### A wanted volume per atom for ZnSn7O8 (Pmm2) by adjusting the biaxial strain in the (001) plane

At which biaxial strain in the (001) plane does the volume per atom of ZnSn7O8 (Pmm2) reach 17.171 Å³, within 0.020 Å³? Runs with r2SCAN+D3(BJ) in VASP answer this. Only the settings -1.5, -1, -0.5 and 0 % are available for calculation, and no values in between can be run.

Starting at -1 %, the result is 16.909 Å³.

It is known that stretching a crystal usually gives it more volume. Because the current value is too low, the next run used -0.5 % and obtained 17.035 Å³.

The last two runs, joined by a straight line, point to about +0.04 %. At 0 %, the nearest available setting, the result is 17.163 Å³.

That result is within the tolerance, and the search stops after three runs.